**Tuning the mean nearest-neighbour distance of GaInAu2O4 (C2/m) by strain along [001] under uniaxial stress**

The aim is to find the strain along [001] under uniaxial stress at which GaInAu2O4 (C2/m) has a mean nearest-neighbour distance of 2.0379 Å to within 0.0004 Å. Each run is a PBEsol calculation in VASP. No settings other than -3, -2, -1 and 0 % can be run.

Starting from −1 % gives 2.0355 Å. The search moves to 0 %, because the value is too low and stretching a crystal usually moves its atoms apart. The result there is 2.0382 Å. The tolerance is met, and the search concludes.